## Screening of films that contain gallium for a target band gap

Of 12 films that contain gallium, one is sought whose band gap comes to 1.099 eV, within 0.070 eV. Each candidate is calculated in turn with PBEsol in VASP 6.6.1.

Earlier calculations give the mean nearest-neighbour distance of each candidate:

| candidate | crystal structure | film | mean nearest-neighbour distance (Å) |
|---|---|---|---|
| AlGa4Sb2As3(11-20) | R3m | 4.1 Å | 2.47 |
| Ga5InAs6(10-10) | P31m | 18.2 Å | 2.45 |
| Al2GaAsP2(11-20) | P3m1 | 5.9 Å | 2.36 |
| Al2Ga2SiO8(001) | C2/m | 7.4 Å | 1.80 |
| GaInS3(10-10) | R32 | 7.3 Å | 2.35 |
| GaMo4S8(001) | F-43m | 14.5 Å | 2.31 |
| GaBP2(11-20) | P3m1 | 7.0 Å | 2.03 |
| GaP(0001) | R-3m | 6.4 Å | 2.25 |
| La2MnGa3Ge3(111) | – | 10 Å, Ge at the surface | 2.67 |
| Ga3SbAs2(010) | Imm2 | 18.5 Å | 2.48 |
| GaSb(100) | I-4m2 | 5.4 Å | 2.88 |
| Ga5SbAs4(010) | Cm | 4.1 Å | 2.42 |

The search is guided by a trend seen in earlier results for films that contain gallium: where the mean nearest-neighbour distance is larger, the band gap is mostly smaller.

The search starts with GaSb(100), which gives 0.000 eV. Since the value lies below the target, Ga5SbAs4(010) is chosen next for its smaller mean nearest-neighbour distance of 2.42 Å. It yields 1.357 eV. The last two results, joined by a straight line, call for a mean nearest-neighbour distance near 2.51 Å. Among those left, Ga3SbAs2(010) (2.48 Å) is closest. It gives 0.486 eV. This is too low, so the next candidate has a smaller mean nearest-neighbour distance: Ga5InAs6(10-10), at 2.45 Å. It gives 0.771 eV. No untried candidate has a mean nearest-neighbour distance between 2.42 Å and 2.45 Å, the range in which the results and the search rule place the wanted crystal. The search therefore stops without a find. Of the crystals computed, Ga5SbAs4(010) came closest, at 1.357 eV.